Task: among 11 tellurium-doped crystals that contain sulfur, find one whose gap between filled and empty levels is 0.31 eV, within 0.06 eV. Candidates are computed one after another. We use PBE in VASP 6.6.1.

Earlier calculations give the distance to the site's neighbours of each candidate. The table lists these values.

| candidate | crystal structure | defect | mean distance to neighbours (Å) |
|---|---|---|---|
| Zn2Cd2HgS5 | R3m | Te-doped, cell of 30 atoms | 2.709 |
| Hf2Si2SeS | P4mm | Te-doped, cell of 24 atoms | 2.943 |
| Sn2SeS3 | R-3m | Te-doped, cell of 24 atoms | 2.910 |
| LaCuSO | P4/nmm | Te-doped, cell of 32 atoms | 2.680 |
| GaInSeS | – | Te-doped, sheet, cell of 36 atoms | 2.806 |
| CdCu2GeS4 | Pmn2_1 | Te-doped, cell of 32 atoms | 2.618 |
| MgZn4Se4S | R3m | Te-doped, cell of 30 atoms | 2.684 |
| Cd3SeS2 | C2 | Te-doped, cell of 24 atoms | 3.194 |
| Mg2SeS | P-4m2 | Te-doped, cell of 32 atoms | 2.744 |
| ZnS | P6_3mc | Te-doped, cell of 48 atoms | 2.585 |
| Hf2SnSe3S3 | – | Te-doped, sheet, cell of 27 atoms | 2.921 |

Earlier results for tellurium-doped crystals that contain sulfur show a pattern. Those with a larger distance to the site's neighbours mostly have a smaller gap between filled and empty levels. This guides the choice.

The first candidate is Te-doped Hf2Si2SeS. Its gap between filled and empty levels comes out as 0.00 eV.

This is too low. So a crystal with a smaller distance to the site's neighbours comes next. That is Te-doped Sn2SeS3, with a distance to the site's neighbours of 2.910 Å. It gives 0.35 eV.

This matches the target of 0.31 eV. The crystal sought is found after two runs.